## Finding the pressure at which YScAlN3 (Amm2) has the lattice parameter c we want

Here is the question. At which pressure does the lattice parameter c of YScAlN3 (Amm2) reach 13.537 Å, within 0.020 Å? We answer it with r2SCAN calculations in VASP. The catch is that runs exist for 0, 4, 8 and 12 GPa and for nothing in between.

The first run is at 8 GPa. It gives 13.659 Å. Right now we are too high. From physics, pressure usually shortens the lattice parameters. So the next run should use 12 GPa. That run gives 13.536 Å. That is close enough to the target. The search took two runs. Exactly 13.537 Å would lie near 11.97 GPa. That follows from interpolating between the runs.